Which of the crystals of space group R3 that contain oxygen has the wanted volume per atom

Target volume per atom: 12.749 Å³, within 0.100 Å³. Candidates: 8 crystals of space group R3 that contain oxygen. Calculated one by one, PBE, SIESTA 5.4.2. Mean atomic mass is already known for every candidate. Listed below.

| candidate | mean atomic mass (u) |
|---|---|
| LuSc2AlO6 | 38.79 |
| Ti2CrNiO6 | 30.24 |
| ScAl2InO6 | 30.97 |
| Hf2ZnHgO6 | 71.89 |
| TiAl3O6 | 22.48 |
| ScIn3O6 | 48.54 |
| Mg2SiSnO6 | 29.14 |
| ZnCdSiGeO6 | 37.45 |

We pick using a trend seen before in crystals of space group R3 that contain oxygen. Those with a higher mean atomic mass mostly have a larger volume per atom. The trend is not assumed beyond crystals of space group R3 that contain oxygen.

Started with ScAl2InO6. Got 10.337 Å³. Too low a result points to a higher mean atomic mass, and ScIn3O6, at 48.54 u, is calculated next, yielding 13.132 Å³. Over target, so lower mean atomic mass next. Candidate LuSc2AlO6, mean atomic mass 38.79 u. Result: 11.593 Å³. Result: none. Wanted a crystal with a mean atomic mass between 38.79 u and 48.54 u. This follows from the results so far and the rule that guided the search. No remaining candidate has a value there. ScIn3O6 was nearest, at 13.132 Å³.